Goal: the biaxial strain in the (0001) plane at which the in-plane stress of InCuTe2 (R3m) reaches 1.2 GPa, within 0.1 GPa. Calculations with PET-OMAD-S in UPET 0.3.1 answer this. The available settings are limited to -1.6, -0.8, +0.8 and +1.6 %.

At -1.6 %, the first run gives -1.6 GPa. The value so far is too low. Since more stretching needs more tensile stress, the next run used +0.8 %, which gave 0.8 GPa. Still short of the target after a step in the right direction. The next run, at +1.6 %, gives 1.4 GPa. The search ends without a match. Between the neighbouring settings +0.8 % and +1.6 % the result crosses 1.2 GPa, but neither falls within tolerance. +1.6 % comes closest, with 1.4 GPa, and a straight line between the two gives about +1.33 %.